Matching a band gap specification within crystals of 5 elements

To find which of 16 crystals of 5 elements reaches a band gap of 2.4 eV (within 0.1 eV), candidates were run one by one with PBE in CP2K 2026.2.

From earlier calculations, the formation energy of each candidate is:

```
candidate,structure,formation energy (eV/atom)
MgZnCd2Co2O6,Cm,-1.17
Na2BiSbSeS3,Imm2,-0.66
BaCaTi4Pb2O12,Amm2,-2.72
HfTiWMoSi4,Pmm2,-0.29
Li2TaNb3In2N8,C222,-0.58
Al2GaInSb2As2,Fmm2,-0.25
LuYIr6BC3,P-6m2,-0.07
Ti2SiGeN4O2,P1,-1.43
Si3GeP4SeO,P1,-0.43
CaLaTiAlO6,F-43m,-3.16
SrHfTiPbO6,Pmmm,-2.86
BaSr2MgSi2O8,P-3m1,-2.96
CaTi2PbSO5,Amm2,-2.46
Zr2HfTiSi4O16,C2,-2.95
YAl2Ga4SbN8,I-4m2,-0.49
CsRbTi4P2C2,I4mm,-0.46
```

Earlier results for crystals of 5 elements show that those with a higher formation energy mostly have a smaller band gap. This guides the choice of candidates. Starting with LuYIr6BC3 gives a band gap of 0.0 eV. Next, BaCaTi4Pb2O12, picked for its lower formation energy of −2.72 eV/atom because the last value was too low. It returns 2.1 eV. From the last two results, a linear estimate calls for a formation energy of roughly −3.10 eV/atom. Next is CaLaTiAlO6, with −3.16 eV/atom, returning 2.8 eV. Linear estimate from the last two results: a formation energy of about −2.91 eV/atom. The closest candidate left is Zr2HfTiSi4O16, at −2.95 eV/atom, which yields 2.4 eV. The crystal meets the requirement, so no further candidates are checked. Total: four runs.